## Selecting among films that contain cadmium by surface energy

This section follows a search through 12 films that contain cadmium for a surface energy of 2.62 J/m², with a tolerance of 0.03 J/m², where each candidate was calculated in turn with PBE in the unnamed plane-wave code.

For each candidate, the mean nearest-neighbour distance is already known from previous calculations and is shown below.

| candidate | crystal structure | film | mean nearest-neighbour distance (Å) |
|---|---|---|---|
| MgZn3Cd2O6(100) | C2 | 10.1 Å | 1.986 |
| Zn3CdSe2S2(11-20) | P3m1 | 4.0 Å | 2.345 |
| CdHg4TeSe4(010) | Imm2 | 9.0 Å | 2.653 |
| CdF2(111) | fluorite | 6.3 Å | 2.374 |
| CdSnTeSe(11-20) | R3m | 6.5 Å | 2.758 |
| MgCdTe2(11-20) | R3m | 7.0 Å | 2.784 |
| CdHgSeS(11-20) | P3m1 | 4.3 Å | 2.514 |
| MgCdSe2(11-20) | R3m | 6.5 Å | 2.570 |
| ScInCdO4(11-20) | R3m | 7.0 Å | 2.083 |
| Cd2Hg2Te3Se(11-20) | R3m | 11.6 Å | 2.762 |
| Cd5Se2S3(010) | Cm | 8.5 Å | 2.534 |
| Mg2ZnCdO4(010) | Amm2 | 8.0 Å | 1.940 |

For films that contain cadmium, previous results indicate that the surface energy is mostly lower when the mean nearest-neighbour distance is larger, and the search made use of this.

The first calculation, for CdF2(111), gives a surface energy of 0.32 J/m². Being too low, the result leads to Mg2ZnCdO4(010), a candidate with a smaller mean nearest-neighbour distance of 1.940 Å. Its calculation gives 2.63 J/m². This is the crystal the search was looking for, so no further candidates were examined.